**Determination of the biaxial strain in the (0001) plane that sets the volume per atom of Nb6C5N (P-31m)**

The aim is to find the biaxial strain in the (0001) plane at which Nb6C5N (P-31m) has a volume per atom of 10.737 Å³, within 0.010 Å³. The volume per atom is calculated with PBEsol in VASP 6.6.1. The available settings are restricted to -1.5, -1, -0.5 and 0 %.

Starting point: 0 %, with a result of 10.875 Å³. The current value is too high. Since stretching a crystal usually gives it more volume, the next run moves to −1 %, which gives 10.732 Å³. This is within the tolerance of the target, and the search stops after two runs.